Among 13 crystals that contain tin, we seek one whose formation energy is -1.05 eV/atom within 0.04 eV/atom, calculating candidates one by one with PBE+D3(BJ) in VASP 6.6.1.

From earlier work, the volume per atom is available for each of the candidates, and is collected in the following table.

```
candidate	structure	volume per atom (Å³)
MgCdSnO3	P4mm	14.12
HfSnP2Br2	Pm	24.55
ZrSnS4	C2/m	22.39
GeSnSe2S2	P2/m	22.65
Zr2MoSnS8	P3m1	20.62
ReSnTeO8	P3m1	17.34
SnSeS	P3m1	24.04
SnSeS	Cc	28.15
MoSnTeSe3	P3m1	23.50
NbWSn2S8	Pmm2	20.64
TiSnTe4	P-3m1	27.92
ZnSnPbS4	R3m	25.17
SnTeSe	P-6m2	27.33
```

Among crystals that contain tin, a larger volume per atom has generally gone together with a higher formation energy in earlier results. The search makes use of this.

1. For ZnSnPbS4, the first crystal calculated, the formation energy is -0.48 eV/atom.
2. Being too high, the result points towards a smaller volume per atom. The choice falls on NbWSn2S8 (20.64 Å³), which gives -0.51 eV/atom.
3. The next candidate, MgCdSnO3, has a smaller volume per atom, namely 14.12 Å³, since the last result was too high. Its value is -1.50 eV/atom.
4. Of the candidates not yet calculated, ReSnTeO8, with a volume per atom of 17.34 Å³, lies nearest to the linear estimate of 17.08 Å³. It gives -1.18 eV/atom.
5. To raise the result, a candidate with a larger volume per atom is needed, and Zr2MoSnS8 (20.62 Å³) is calculated next, giving -1.08 eV/atom.

The result agrees with the target of -1.05 eV/atom to within the tolerance, so this crystal is the one required.